Our question is this: which strain along [001] under uniaxial stress brings the minimum direct gap of LuF3 (ReO3 type) to 6.145 eV, to within 0.006 eV? To find out, we run calculations with PBEsol in GPAW. For this question, the runs are limited to -1.2, 0, +1.2 and +2.4 %. Other settings cannot be computed here.

Our first run is at 0 %. It gives 6.087 eV. This value is below the target. With only one run, we cannot yet tell which direction helps, so we try +1.2 % next and get 6.117 eV. A linear estimate based on the last two runs points to about +2.3 %. At +2.4 %, the nearest available setting, the result is 6.142 eV. This result is within the tolerance, and we are done after three runs.

Here are all the runs from this walkthrough, shown in the order we ran them.

| strain (%) | minimum direct gap (eV) |
|---|---|
| 0 | 6.087 |
| 1.2 | 6.117 |
| 2.4 | 6.142 |